The aim is to find, among 12 crystals of three elements, one with an effective electron mass of 0.508 mₑ within 0.030 mₑ. Candidates are calculated one by one using PBEsol in CP2K 2026.2. These calculations start from structures that had already been relaxed with r2SCAN.

For reference, the table below lists the band gap of every candidate, taken from earlier calculations.

| candidate | structure | band gap (eV) |
|---|---|---|
| AlGa5N6 | R3 | 2.2 |
| CsKF2 | P4/mmm | 4.9 |
| ScAlO3 | R3m | 3.9 |
| B2PN | P-4m2 | 1.1 |
| Hf3SnO8 | Amm2 | 3.0 |
| Al5B2P7 | R3m | 1.0 |
| Al2In3P5 | R3m | 1.1 |
| SrHfO3 | I4/mcm | 4.1 |
| LaScO3 | C2/m | 2.9 |
| ZrHf3O8 | P2/m | 3.7 |
| SnSiO4 | P321 | 2.5 |
| HfTi3O8 | C222 | 2.2 |

In earlier results for crystals of three elements, crystals whose band gap is larger mostly have an effective electron mass that is larger as well. This trend steers the search.

First, ScAlO3 is calculated, giving 1.503 mₑ.

The result lies above the target. We therefore move to a smaller band gap and try Al5B2P7 (1.0 eV), which gives 0.342 mₑ.

Since the value is too low, B2PN is tried next because of its larger band gap of 1.1 eV. Its result is 0.315 mₑ.

The result for B2PN moved away from the target, contrary to the rule of thumb, so the band gap does not determine the outcome on its own. The search continues. Since the value is too low, AlGa5N6 is tried next because of its larger band gap of 2.2 eV. Its result is 0.193 mₑ.

Unexpectedly, AlGa5N6 moves the result away from the target, indicating that more than the band gap is at work. Further candidates are therefore calculated. As the value falls short of the target, a crystal with a larger band gap is chosen next. This is Hf3SnO8, at 3.0 eV, and the result is 0.522 mₑ.

This crystal meets the target of 0.508 mₑ, which concludes the search after five runs.